Search among films that contain lithium for a target electron affinity

This section searches 14 films that contain lithium for an electron affinity of 4.437 eV ± 0.100 eV. Calculations use r2SCAN in the unnamed plane-wave code, one candidate at a time.

The band gap of each candidate is known from earlier calculations:

\begin{tabular}{lrrr}
\hline
candidate & crystal structure & film & band gap (eV) \\
\hline
Li3AlGa2Se3S3(010) & Cm & 16.5 Å & 1.5 \\
Li2PdO2(010) & Immm & 3.8 Å & 1.8 \\
LiCuS(101) & P4\_2/mmc & 9.5 Å & 1.2 \\
Li2S(110) & antifluorite & 6.1 Å & 3.7 \\
LiCoF4(010) & P2\_1/c & 9.6 Å & 0.9 \\
LiGaTe2(11-20) & – & 11 Å, Te at the surface & 1.0 \\
Li2MgZrO4(100) & I-4m2 & 4.2 Å & 4.4 \\
Li2ClF(11-20) & P3m1 & 14.2 Å & 6.2 \\
BaLi2GeS4(100) & I-42m & 13.4 Å & 2.6 \\
Li2HCl(10-10) & R-3m & 6.7 Å & 3.7 \\
Li2ScInO4(100) & I-4m2 & 8.5 Å & 3.1 \\
LiF(110) & rock salt & 21.3 Å & 7.0 \\
LiLaTiO4(100) & P4/nmm & 9.4 Å & 2.7 \\
Li2SiO3(110) & Cmc2\_1 & 4.6 Å & 4.7 \\
\hline
\end{tabular}

Among films that contain lithium, a larger band gap has mostly gone with a smaller electron affinity in earlier results, and the search uses this. Candidate 1: Li2S(110), result 1.876 eV. Below target. A candidate with a smaller band gap is taken: LiCoF4(010), band gap = 0.9 eV, giving 7.507 eV. Fitting a straight line to the last two points gives a band gap of about 2.4 eV. BaLi2GeS4(100), at 2.6 eV, is the nearest match left. It yields 3.741 eV. Too low. Next candidate with a smaller band gap: Li2PdO2(010) (1.8 eV), result 2.184 eV. Li2PdO2(010) does not follow the rule of thumb: its result lies further from the target. Band gap alone does not determine the outcome. Since the value is below the target, LiGaTe2(11-20) is chosen for its smaller band gap (1.0 eV). Result: 4.401 eV. The result matches 4.437 eV, so this crystal is the one sought. The search ends after five runs.